Goal: a mean nearest-neighbour distance of 1.4111 Å ± 0.0010 Å for C (P6_3/mmc), by varying the shear strain between [1-100] and [11-20]. Calculations: r2SCAN+rVV10, VASP. The search is restricted to the settings 0, +1.5, +3 and +4.5 %.

A first run at +3 % yields 1.4050 Å. Too low, so a probe at +4.5 % follows and gives 1.3986 Å.

Drawing a straight line through the last two results gives roughly +1.6 %. The closest setting, +1.5 %, yields 1.4117 Å. This is within the tolerance of the target, so the search ends.